Finding the biaxial strain in the (0001) plane that sets the minimum direct gap of CaAlSiH (P3m1)

Here the biaxial strain in the (0001) plane is varied until the minimum direct gap of CaAlSiH (P3m1) lies within 0.010 eV of 2.068 eV. Every run uses GLLB-SC and the program GPAW. It should be borne in mind that the atomic positions and cell shapes come from a prior relaxation with PBEsol. Runs are available at -3, -2, -1 and 0 % only, so the answer must be sought among these settings.

At 0 % the calculation gives 1.811 eV.

With the first run made at a limit of the range and its value too low, settings on only one side are left for consideration. -2 % is selected next. The result is 1.988 eV.

From a linear estimate, about -2.9 % should hit the target. The closest available setting is -3 %, and its result is 2.073 eV.

This lies within the tolerance, so we are finished after three runs.